The aim here is to find the biaxial strain in the (001) plane at which the in-plane stress of ScAlN2 (P4/mmm) reaches −8.5 GPa, to within 1.0 GPa. This was done with calculations using r2SCAN in VASP 6.6.1. It should be said that runs could only be carried out at -2.4, -1.2, +1.2 and +2.4 %, and no intermediate settings were considered.

A first run was made at −2.4 %, and the result is −13.0 GPa.

It is known that more stretching needs more tensile stress. As the result up to this point was too low, this pointed towards −1.2 %, which gave −6.0 GPa.

Although −8.5 GPa falls between the results for the adjacent settings −2.4 % and −1.2 %, neither result is within the tolerance, so no suitable setting was found. The best available is −1.2 %, which gives −6.0 GPa. A linear estimate between the two places the target at about −1.6 %.